At what pressure does the lattice parameter b of LaZrNO2 (Pmma) reach 3.9457 Å, within 0.0040 Å? Calculations with PBEsol in VASP 6.6.1 answer this. Runs are possible only at 0, 2.5, 5 and 10 GPa.

At 5 GPa, the result is 3.9195 Å. Current value: too low. Because pressure usually shortens the lattice parameters, we move to 2.5 GPa. Result: 3.9376 Å. The value is still short of the target, though moving the right way. The next run, at 0 GPa, gives 3.9566 Å. 0 GPa and 2.5 GPa are neighbours, and the target of 3.9457 Å falls between their results. Neither is close enough. The better of the two is 2.5 GPa, at 3.9376 Å. Between them, a straight line crosses 3.9457 Å at about 1.4 GPa.